The volume per atom of Si3GeO8 (Immm) as a function of biaxial strain in the (001) plane

For Si3GeO8 (Immm), the biaxial strain in the (001) plane is sought at which the volume per atom equals 8.544 Å³ within a tolerance of 0.020 Å³. The volume per atom is calculated with PBEsol using GPAW. Calculations are available only at 0, +0.75, +1.5 and +2.25 %.

At 0 %, the starting point, the calculation gives 8.332 Å³. Because stretching a crystal usually gives it more volume, a value that is too low points to +1.5 % as the next setting. This run gives 8.544 Å³. The result meets the target of 8.544 Å³ within the tolerance, so the search stops after two runs.